Candidates from hafnium-doped crystals with a required substitution energy

The question here is which of 10 hafnium-doped crystals has a substitution energy of −2.0 eV, within 0.1 eV. The substitution energy is calculated one candidate at a time with rev-vdW-DF2 in VASP. Previous calculations have established the distance to the site's neighbours of each candidate. These values are collected here.

| candidate | crystal structure | defect | mean distance to neighbours (Å) |
|---|---|---|---|
| ZrPt2Se6 | P-3m1 | Hf-doped, cell of 36 atoms | 2.680 |
| BiSI | Pnma | Hf-doped, cell of 24 atoms | 2.438 |
| ZrTiTeSe3 | Pm | Hf-doped, cell of 24 atoms | 2.701 |
| Bi2BrClO2 | P4mm | Hf-doped, cell of 24 atoms | 2.089 |
| TiS3 | P2_1/m | Hf-doped, cell of 32 atoms | 2.599 |
| ScGe2SbTe5 | P3m1 | Hf-doped, cell of 36 atoms | 2.919 |
| TaWMo2Se8 | P-6m2 | Hf-doped, cell of 36 atoms | 2.640 |
| ZrTe2 | CdI2 type | Hf-doped, cell of 27 atoms | 2.884 |
| ZrTiSeS3 | P3m1 | Hf-doped, cell of 24 atoms | 2.528 |
| Sc2Ge2Te5 | P-3m1 | Hf-doped, cell of 36 atoms | 2.926 |

Since earlier results for hafnium-doped crystals show that a larger distance to the site's neighbours mostly goes with a higher substitution energy, the distance to the site's neighbours serves as a guide in this search.

Starting with Hf-doped ZrTe2, we obtain a substitution energy of 0.2 eV.

This is too high, so a crystal with a smaller distance to the site's neighbours is next: Hf-doped BiSI, whose distance to the site's neighbours is 2.438 Å. It gives −1.3 eV.

That is above the target, so we choose Hf-doped Bi2BrClO2, whose distance to the site's neighbours of 2.089 Å is smaller. It gives −3.3 eV.

The search was stopped after three runs. Its rule, together with the values obtained, points to a distance to the site's neighbours somewhere between 2.089 Å and 2.438 Å, and no untried candidate lies there. The closest result was the one for Hf-doped BiSI, which gave −1.3 eV.